**Adjusting biaxial strain in the (010) plane to reach a target strain normal to the plane in ZrPtSi2 (Pmn2_1)**

Using PBE in VASP, runs on ZrPtSi2 (Pmn2_1) are made at several values of biaxial strain in the (010) plane until the strain normal to the plane comes to -1.7 %, within 0.2 %. Only the settings -2.4, -1.2, +1.2 and +2.4 % were available for the calculations.

The initial run at +1.2 % returned -1.2 %. Given that a crystal that is stretched in a plane usually gets thinner across it, a value that is too high indicates on which side the next setting should lie. Accordingly, +2.4 % was chosen and gave -2.4 %. The target of -1.7 % is bracketed by the results for +1.2 % and +2.4 %, which are neighbours among the available settings. Both miss the tolerance, so no setting is accepted. The result for +1.2 % is the closest, at -1.2 %. By linear interpolation the target would be reached at about +1.7 %.